### Identifying a crystal among crystals of space group Cm with a required mean nearest-neighbour distance

Which of 16 crystals of space group Cm has a mean nearest-neighbour distance of 2.464 Å, within 0.010 Å? The mean nearest-neighbour distance is calculated for one candidate at a time with PBE+D3(BJ) in the unnamed code.

For all candidates, the mean atomic mass is available in advance, as follows.

<table>
<tr><th>candidate</th><th>mean atomic mass (u)</th></tr>
<tr><td>TaSn2SeS5</td><td>73.1</td></tr>
<tr><td>In2SbBr</td><td>107.8</td></tr>
<tr><td>W2MoSeS5</td><td>78.1</td></tr>
<tr><td>Al6TeSe2S3</td><td>45.3</td></tr>
<tr><td>TiPdMoS6</td><td>49.2</td></tr>
<tr><td>As2SeS2</td><td>58.6</td></tr>
<tr><td>Hf2Te2SeS</td><td>120.5</td></tr>
<tr><td>TiNbSnS6</td><td>50.2</td></tr>
<tr><td>In6TeSe2S3</td><td>89.2</td></tr>
<tr><td>PtTeS</td><td>118.2</td></tr>
<tr><td>Ta2Br5Cl3</td><td>86.8</td></tr>
<tr><td>W2Mo2Se7S</td><td>95.4</td></tr>
<tr><td>NbWMo2S8</td><td>60.4</td></tr>
<tr><td>TiPtSnSe6</td><td>92.8</td></tr>
<tr><td>Ta2W3Se5S5</td><td>97.9</td></tr>
<tr><td>Ta2PdSe3S3</td><td>89.0</td></tr>
</table>

The selection is guided by a trend seen in earlier results for crystals of space group Cm: those with a higher mean atomic mass tend to have a larger mean nearest-neighbour distance.

The search starts with TiPdMoS6, and the result is 2.378 Å.

The last value being too low, NbWMo2S8 follows, with a higher mean atomic mass of 60.4 u. It returns 2.409 Å.

A straight line through the last two results puts the target at a mean atomic mass of about 80.3 u. Of the remaining candidates, W2MoSeS5 comes closest (78.1 u), and it gives 2.416 Å.

The value lies below the target. Moving to a higher mean atomic mass, the next choice is Ta2PdSe3S3 (mean atomic mass: 89.0 u), with the result 2.444 Å.

The straight line through the two most recent results reaches the target near a mean atomic mass of 96.8 u. Ta2W3Se5S5, with 97.9 u, is the closest candidate left. Its result is 2.463 Å.

This is the crystal that was sought, and the search ends here.